## Tuning the minimum direct gap of ZrS2 (CdI2 type) by strain along [1-100] under uniaxial stress

The target is a minimum direct gap of 2.01 eV for ZrS2 (CdI2 type), within 0.01 eV. We calculate with mBEEF in VASP to locate the strain along [1-100] under uniaxial stress that gives it. A relaxation with HSE06+D3 precedes these calculations and fixes the structures. Runs are available at 0, +0.5, +1 and +1.5 % and at no other setting.

A first calculation at +0.5 % gives 2.05 eV. Since the value exceeds the target and one run gives no direction, we add a run at +1.5 %. It returns 1.98 eV.

From the last two runs, a linear estimate puts the target at about +1.07 %. The run at +1 %, the nearest available setting, returns 2.01 eV. The result lies within the tolerance, which ends the search after three runs.